Finding the crystal among crystals that contain titanium with the wanted mean nearest-neighbour distance

The task is to pick out, from 11 crystals that contain titanium, one with a mean nearest-neighbour distance of 2.5307 Å within 0.0300 Å. The candidates are calculated singly with vdW-DF3-opt1 in Quantum ESPRESSO. For guidance we have the mean atomic mass of all candidates, as follows:

```
candidate,mean atomic mass (u)
Ti2Nb4C3 (P-3m1),55.93
TiAl2Ru (F-43m),50.73
TiTe2 (CdI2 type),101.02
TiTa (WC type),114.41
TiMnIrGe (F-43m),91.91
TiTa (P-6m2),114.41
TiTe2 (P6_3/mmc),101.02
TiSi2 (Fddd),34.68
Ti3In (P4/mmm),64.61
SrTiO3 (R-3c),36.70
Ba2TiSnO6 (Fm-3m),53.72
```

We lean on earlier results for crystals that contain titanium, in which a higher mean atomic mass mostly goes together with a larger mean nearest-neighbour distance.

We began with TiMnIrGe, whose mean nearest-neighbour distance comes out at 2.5784 Å. The value is too high, so we went for Ti3In, which has a lower mean atomic mass of 64.61 u. It gives 2.8037 Å. For Ti3In the result moved away from the target, which shows that the mean atomic mass alone does not settle it. The search continues. To bring the value down to the target, we chose a crystal with a lower mean atomic mass, namely TiSi2 at 34.68 u. The result is 2.5337 Å. This crystal meets the target of 2.5307 Å, which completes the search.